Calculations with r2SCAN in VASP are used to find a suitable biaxial strain in its plane for GaInSe2 (single layer). The target is a minimum direct gap of 1.727 eV. The tolerance is 0.020 eV. The available settings are limited to 0, +0.75, +1.5 and +2.25 %.

Run one uses 0 %. It yields 2.013 eV. With +0.75 %, the second run gives 1.863 eV. It is chosen because the first run, made at the end of the range, gave a value that is too high. Only one side of the range was left to search. The linear estimate through the two latest points is +1.43 %. Rounded to an available setting, this is +1.5 %. The calculation there gives 1.721 eV. The result matches the target of 1.727 eV within the tolerance. No further runs are needed.